Finding the pressure that gives Al2SbAs (P-4m2) its wanted mean nearest-neighbour distance

At which pressure does the mean nearest-neighbour distance of Al2SbAs (P-4m2) reach 2.5257 Å, within 0.0030 Å? Calculations with PBEsol in VASP answer this. Only the settings 0, 1, 2, 3 and 4 GPa are available for a run, and the search stays within them.

A first run at 0 GPa returns 2.5344 Å.

So far the value is too high. We know that pressure usually brings the atoms closer together. This points to 1 GPa as the next setting, and it yields 2.5209 Å.

Neither 0 GPa nor 1 GPa reaches the target within the tolerance, although their results lie on either side of 2.5257 Å, and no setting exists between them. The search therefore reports 1 GPa, the closer of the two, with 2.5209 Å. Connecting the two results by a straight line gives about 0.6 GPa for the target.